# How the share of Si replaced by Sn sets the Poisson's ratio of Si3Ge3N8 (R-3m)

Using PBE in the unnamed code, we will search for the share of Si replaced by Sn at which the Poisson's ratio of Si3Ge3N8 (R-3m) comes to 0.2470, allowing a deviation of 0.0030. In this tutorial, the only settings we can run are 0, 33.3, 66.7 and 100 %.

The first calculation, at 66.7 %, gives 0.2422.
That is too low. With only one run, we do not yet know which way to go, so a second run is made at 0 %. It gives 0.1879.
The result got worse, which means the direction was wrong. A run at 100 %, on the other side, gives 0.2487.
Since this lies within the tolerance, no further runs are needed.
If we interpolate between the runs, the setting for exactly 0.2470 comes out at about 91.3 %.

Below, each run from the steps above appears once, in the same order as in the text.

| share replaced (%) | Poisson's ratio |
|---|---|
| 66.7 | 0.2422 |
| 0 | 0.1879 |
| 100 | 0.2487 |